This example searches among 11 crystals of space group I-42m that contain oxygen. The goal is a mean nearest-neighbour distance of 2.01 Å, within 0.01 Å. Each run calculates one candidate with r2SCAN in VASP. For every candidate we already know the mean atomic mass. The table gives it.

```
candidate,mean atomic mass (u)
Ba6SiGeO10,60.3
Zr2InAgO6,50.1
KTi2BiO6,44.0
CaTi2PbO6,43.9
LiScRu2O6,35.0
LaAl2SbO6,41.1
LuYAl2O6,41.4
SrHfAl2O6,41.6
KScHf2O6,53.7
NaLaHf2O6,61.5
Li3VO4,17.0
```

Among crystals of space group I-42m that contain oxygen, a higher mean atomic mass mostly goes with a larger mean nearest-neighbour distance. This is known from earlier results, and it guides our choice. For KTi2BiO6, the first candidate, we get 2.08 Å. This is too high. So we pick a crystal with a lower mean atomic mass: LiScRu2O6, with 35.0 u. It gives 1.99 Å. Fit a straight line to the last two results. The target then lies at a mean atomic mass of roughly 37.0 u. So we take LaAl2SbO6, whose mean atomic mass is 41.1 u. It gives 2.01 Å. This crystal is the one we were looking for.